# ZnNiCu2 (P4/mmm): finding the biaxial strain in the (001) plane that gives a wanted density

This entry tracks a search for the biaxial strain in the (001) plane that brings the density of ZnNiCu2 (P4/mmm) to 9.048 g/cm³, within 0.010 g/cm³, using PBEsol calculations in VASP. Calculations are available only at the following settings: -1, 0, +1 and +2 %.

A first calculation at 0 % yields 9.116 g/cm³. The value so far is too high. Since stretching a crystal usually lowers its density, the next setting to try is +1 %, which gives 9.047 g/cm³.

The search is finished: the result lies within the tolerance, reached in two runs. To hit 9.048 g/cm³ exactly, interpolation between the runs suggests a setting of about +0.99 %.